**Which biaxial strain in its plane gives Al2GaIn3Se6 (single layer) the wanted minimum direct gap?**

The question here is at which biaxial strain in its plane the minimum direct gap of Al2GaIn3Se6 (single layer) reaches 1.74 eV, within 0.01 eV. Calculations with WC in GPAW answer it. Keep in mind that we can only run the calculations at 0, +0.75, +1.5 and +2.25 %, so the answer has to be one of those settings.

Starting at 0 %, the value is 1.76 eV. Starting at an extreme setting has a useful consequence here: the value was too high, so every remaining candidate lies on the same side. The next run used +1.5 % and returned 1.72 eV.

Drawing a straight line through the last two results puts the target at roughly +0.75 %. The closest setting I could use is +0.75 %, and it gives 1.74 eV. This is close enough to the target of 1.74 eV, and the search ends after three runs.